This memo sets out a search for the biaxial strain in the (010) plane giving WMo2Si6 (C222) a mean nearest-neighbour distance of 2.575 Å within 0.003 Å, using PBE calculations in CP2K. Only the settings -1.5, -0.75, 0, +0.75 and +1.5 % are available for calculation.

A first calculation at 0 % yields 2.569 Å.

With the current result too low, the search moves to +0.75 %, because stretching a crystal usually moves its atoms apart. The new value is 2.583 Å.

Neither 0 % nor +0.75 % gives a result within tolerance, although the target of 2.575 Å lies between them and no setting sits between the two. The closer of the pair is 0 %, with 2.569 Å. Interpolating linearly gives an estimate of about +0.32 %.